Calculations with PBEsol, done in Quantum ESPRESSO, are used to find the pressure at which the lattice parameter c of ScV3As5 (P-62m) comes to 3.71 Å, within a tolerance of 0.01 Å. For reference, the available settings are 0, 2, 4 and 6 GPa, and no others.

A first run is made at 0 GPa. The result is 3.75 Å.

A value that is too high calls for a change of setting, and pressure usually shortens the lattice parameters. The next choice is 4 GPa, with a result of 3.65 Å.

A linear estimate from the last two runs puts the target near 1.6 GPa. The closest setting that can be used is 2 GPa, and it gives 3.69 Å.

The search stops here with no setting found. The target of 3.71 Å falls between the results for the neighbouring settings 0 GPa and 2 GPa, but both miss the tolerance. The closest result is 3.69 Å, for 2 GPa. Between them, a straight line reaches the target at about 1.3 GPa.